Problem: determine the share of Li replaced by Cs that gives LiF (rock salt) a Young's modulus of 137 GPa ± 5 GPa. Method: PET-OMAD-S, as run in UPET 0.3.1. For this question, the available settings are 0, 25, 75 and 100 % only.

A first calculation at 25 % gives 50 GPa. With the value below the target and no trend yet known, the next run is at 0 %. It yields 138 GPa. Since this value is within the tolerance, no further run is needed. In total, the search took two runs.